## A scan over the biaxial strain in the (010) plane to reach a wanted band gap for ZrTi3O8 (Cm)

Our aim is a band gap of 2.357 eV for ZrTi3O8 (Cm), within 0.010 eV. The setting to vary is the biaxial strain in the (010) plane, and each run is a PBEsol calculation in Quantum ESPRESSO 7.5. Runs can be done at 0, +1, +2 and +3 %, but not at any setting in between or beyond.

At +3 %, the first result is 2.550 eV. The first run used the setting at one end of the range, and its value came out too high. That leaves only settings on one side, so the next run uses +1 %. It gives 2.361 eV. That meets the target of 2.357 eV. The search is complete after two runs.